**Selection of a crystal by minimum optical phonon frequency from crystals that contain phosphorus**

The aim is to find, among 11 crystals that contain phosphorus, one with a minimum optical phonon frequency of 94.48 cm⁻¹, within 4.00 cm⁻¹. Candidates are calculated one after the other with PBEsol in ABINIT. The mean atomic mass of every candidate is already known and is listed below.

```
candidate,mean atomic mass (u)
KSnP (P6_3mc),62.93
AlGa2AsP2 (I-4m2),50.55
Al2GaP2N (Cm),33.27
YGaP2 (P-4m2),55.14
GaBP2 (P3m1),35.62
GaBP2 (R3m),35.62
Al2GaPN2 (Cm),30.45
GaInBP3 (P3m1),48.05
Ga3Sb2P (Imm2),80.61
Al4SbP3 (P-43m),40.33
AlBPN (P3m1),20.69
```

Among crystals that contain phosphorus, a higher mean atomic mass has mostly gone with a lower minimum optical phonon frequency in earlier results. The search uses this as a guide.

First, Ga3Sb2P is calculated. Result: 56.57 cm⁻¹. Since the value is below the target, the search moves to a lower mean atomic mass. KSnP, at 62.93 u, yields 44.10 cm⁻¹. The result for KSnP moved away from the target, against the rule of thumb. The mean atomic mass alone does not decide the outcome. The search continues. Since the value is below the target, the search moves to a lower mean atomic mass. Al4SbP3, at 40.33 u, yields 96.05 cm⁻¹. The search ends with this crystal.